Task: among 8 crystals that contain platinum, find one with a maximum atomic spin moment of 3.7 μB (tolerance 0.1 μB). Method: PBEsol, in VASP 6.6.1, one candidate per run. For each candidate, the density of states near the Fermi level is already available from earlier calculations:

| candidate | structure | DOS within 0.2 eV of the Fermi level (states/eV per atom) |
|---|---|---|
| CoNiPdPt | P4mm | 1.12 |
| Cu2PtRh | I-4m2 | 1.29 |
| Mn3AlPt4 | Im-3m | 0.57 |
| CoNi3Pt2 | Cm | 1.28 |
| MnCuPt | P3m1 | 0.83 |
| CoNi4Pd2Pt | P4mm | 1.42 |
| Ni2Pt | I4/mmm | 1.59 |
| Ag2PtIr | P4/mmm | 1.19 |

Earlier results for crystals that contain platinum show that those with a higher density of states near the Fermi level mostly have a smaller maximum atomic spin moment. This guides the choice among the candidates.

For Ni2Pt, the first candidate, the maximum atomic spin moment is 0.7 μB. Too low. Next candidate, lower in density of states near the Fermi level: MnCuPt (0.83 states/eV per atom), with 3.3 μB. Below the target, so the choice moves to a lower density of states near the Fermi level. Mn3AlPt4 (0.57 states/eV per atom) gives 3.8 μB. The result matches the target 3.7 μB, so this is the crystal looked for. The search stops after three runs.